### The longitudinal speed of sound of crystals of space group P4/mmm: a targeted search

This page records a search among 11 crystals of space group P4/mmm for a longitudinal speed of sound of 6.11 km/s (tolerance 0.20 km/s). Each candidate was calculated individually with LDA as implemented in Quantum ESPRESSO 7.5. Earlier calculations provide the volume per atom for every candidate, as given in the following table.

| candidate | volume per atom (Å³) |
|---|---|
| Ti2CN | 9.4 |
| Ca2SeS | 22.9 |
| SrCaO2 | 14.8 |
| Ta2PtW | 16.1 |
| Nb2CN | 10.6 |
| BaScO2F | 13.8 |
| Ti2PtW | 14.8 |
| RhIr | 13.6 |
| Hf2CN | 11.6 |
| SrCaS2 | 23.7 |
| LaSn2Pb | 26.6 |

Among crystals of space group P4/mmm, a larger volume per atom has in earlier results mostly gone together with a lower longitudinal speed of sound, and the search makes use of this.

The search begins with Ti2PtW, which gives 5.14 km/s.

The value lies below the target. Hf2CN, whose volume per atom is smaller at 11.6 Å³, is therefore calculated next and gives 6.47 km/s.

The last two results define a straight line. It reaches the target at a volume per atom of about 12.5 Å³. Among those left, RhIr is closest, at 13.6 Å³, and gives 6.01 km/s.

This is the crystal that was looked for, and the search concludes after three runs.